### Ti2CS2 (I4/mmm): the biaxial strain in the (001) plane that gives a chosen mean nearest-neighbour distance

This section asks which biaxial strain in the (001) plane gives Ti2CS2 (I4/mmm) a mean nearest-neighbour distance of 2.2395 Å, within 0.0020 Å, and answers it with PBE+D3(BJ) calculations in GPAW. Calculations can be done at -1, -0.5, 0, +0.5 and +1 % and at no other setting.

Starting at 0 %, the result is 2.2286 Å.

It is known that stretching a crystal usually moves its atoms apart. With the current value too low, the search continues at +0.5 %, which yields 2.2365 Å.

The last change went the right way without reaching the target. Continuing to +1 % gives 2.2445 Å.

No available setting meets the target. The target of 2.2395 Å falls between the results of the neighbours +0.5 % and +1 %, neither of which is close enough, and the nearer one is +0.5 % at 2.2365 Å. Linear interpolation places the target at about +0.69 %.